## Setting the strain along [110] under uniaxial stress to reach a chosen volume per atom in FeNi3 (Cu3Au type)

This section looks at the volume per atom of FeNi3 (Cu3Au type). We look for the strain along [110] under uniaxial stress where it equals 10.609 Å³, within 0.010 Å³. All runs use r2SCAN+rVV10 in the unnamed code. The runs are limited to -3, -2, -1 and 0 %.

The first run is at 0 %. It gives 10.736 Å³. It is known that stretching a crystal usually gives it more volume. The current value is too high, so the next setting was -1 %. This run gave 10.685 Å³. The direction was right, but the step was too small. A run at -3 %, further along, gives 10.581 Å³. From the last two runs, a straight line puts the target near -2.5 %. We use -2 %, which is nearest. This gives 10.634 Å³. The search ends without a match. The target is 10.609 Å³. The results for -3 % and -2 % lie on either side of it, but neither is close enough. The best is -2 %, which gave 10.634 Å³. Linear interpolation puts the target at about -2.5 %.